At what biaxial strain in the (001) plane does YScGa4N6 (Cm) arrive at a mean nearest-neighbour distance of 2.0010 Å, give or take 0.0020 Å? The search below answers this with MACE-MPA-0 calculations in MACE. Because runs can only be performed at -2.4, -1.2, 0, +1.2 and +2.4 %, the question comes down to choosing among these settings.

A first calculation at 0 % yields 1.9914 Å.

It is known that stretching a crystal usually moves its atoms apart. Since the value found so far is too low, the search shifts accordingly to +2.4 %, where the result is 2.0103 Å.

A linear estimate from the last two runs points to roughly +1.2 %, so the next run uses the nearest available setting, +1.2 %, and yields 2.0008 Å.

That falls inside the tolerance, which brings the search to a close.